This section determines the strain along [11-20] under uniaxial stress for which the uniaxial stress of CdHgSeS (P3m1) is -0.6 GPa within 0.1 GPa. All runs use PBE in Quantum ESPRESSO 7.5. Runs are available at -1.5, -0.75, +0.75 and +1.5 % and at no intermediate or further settings.

The run at +0.75 % is the first and gives 0.3 GPa. Because more stretching needs more tensile stress, a value that is too high indicates which side to search. The next setting was -0.75 %, and the result was -0.3 GPa. The straight line through the two most recent results crosses the target at about -1.50 %. At -1.5 %, the nearest setting available, the result is -0.6 GPa. The result is within the tolerance, which ends the search. In total, three runs were needed.